Goal: a Fermi velocity of 7.01 ×10⁵ m/s for ZrTiN2 (R-3m), within 0.03 ×10⁵ m/s, by choosing the biaxial strain in the (0001) plane. Method: LDA, run in GPAW 26.7.0. Only the settings -1, 0, +1 and +2 % are open to us.

The search starts at 0 %, which gives 6.92 ×10⁵ m/s. This value is too low. One run does not show which way to go. So a second run is made at -1 %, and it gives 7.06 ×10⁵ m/s. The search ends without a match. Settings -1 % and 0 % sit next to each other. Their results enclose 7.01 ×10⁵ m/s. Neither is close enough. The best run is -1 %, giving 7.06 ×10⁵ m/s. A linear estimate places the target at about -0.6 %.